This section records a search among 10 crystals that contain tin for one with a maximum zone-centre phonon frequency without LO shift of 203.57 cm⁻¹, within 9.00 cm⁻¹. Each candidate was calculated in turn with PET-OMat-S in UPET 0.3.1. Earlier calculations give the mean nearest-neighbour distance of all candidates, as listed below.

```
candidate,mean nearest-neighbour distance (Å)
In2Sn (antifluorite),3.152
CuPtSn2 (Pnnm),2.660
CuAg2Sn (P3m1),2.773
CdAuSn2 (P-3m1),2.871
ZnFeSn8 (C222),2.714
SiGeSn3 (R3m),2.632
Si3Ge3Sn2C2 (Cm),2.138
NiCu5Sn2 (Pm),2.601
MgSnAs2 (I-42d),2.648
Zn2Sn2TeSe3 (Pmmm),2.845
```

I relied on a trend seen in earlier results for crystals that contain tin: where the mean nearest-neighbour distance is larger, the maximum zone-centre phonon frequency without LO shift mostly falls.

For the first candidate, NiCu5Sn2, the maximum zone-centre phonon frequency without LO shift is 223.32 cm⁻¹. The result lies above the target, so the next candidate was MgSnAs2, with a larger mean nearest-neighbour distance of 2.648 Å. Its result is 273.13 cm⁻¹. Here the result for MgSnAs2 went against the rule of thumb, away from the target. Since the mean nearest-neighbour distance does not settle it, the search continues. Since the result is too high, the next candidate has a larger mean nearest-neighbour distance. I chose CuAg2Sn (2.773 Å), which gives 180.21 cm⁻¹. A straight line through the last two results puts the target at a mean nearest-neighbour distance of about 2.742 Å. Of the remaining candidates, ZnFeSn8 comes closest (2.714 Å), and it gives 202.70 cm⁻¹. So this is the crystal that the search was meant to find, reached after four runs.